At what biaxial strain in the (10-10) plane does the density of BaPb2C2O6F2 (R-3m) reach 6.617 g/cm³, within 0.009 g/cm³? Calculations with rev-vdW-DF2 in VASP 6.6.1 are used to answer this. Calculations are available only at -2.25, -1.5, -0.75 and 0 %.

A first calculation at 0 % gives 6.502 g/cm³. Given that stretching a crystal usually lowers its density and that the present value is too low, the next run uses −1.5 %. Its result is 6.619 g/cm³. The target value 6.617 g/cm³ is reached within the tolerance, which ends the search. Exactly 6.617 g/cm³ would require about −1.474 %, as interpolation between the runs shows.